# The density of MnCr2O4 (spinel) as a function of biaxial strain in the (001) plane

Target: a density of 4.865 g/cm³ for MnCr2O4 (spinel), within 0.008 g/cm³. Setting: biaxial strain in the (001) plane. Method: rigid-ion Morse in LAMMPS. Calculations are available only at -2, -1, 0, +1 and +2 %.

A first run at +2 % yields 4.752 g/cm³. Because stretching a crystal usually lowers its density, a result that is too low points to 0 %. That setting gives 4.808 g/cm³.

A straight line through the last two points meets the target near -2.0 %. We take -2 %, the nearest setting, which gives 4.883 g/cm³. The results at -2 % and 0 % lie on either side of the target. A run at -1 % gives 4.843 g/cm³. Results for -2 % and -1 % enclose the target of 4.865 g/cm³. These settings are neighbours, and both miss the tolerance. The best result is 4.883 g/cm³, for -2 %. Interpolating linearly gives an estimate of about -1.6 %.

A full list of the runs, in order, is given below.

```
strain (%)	density (g/cm³)
2	4.752
0	4.808
-2	4.883
-1	4.843
```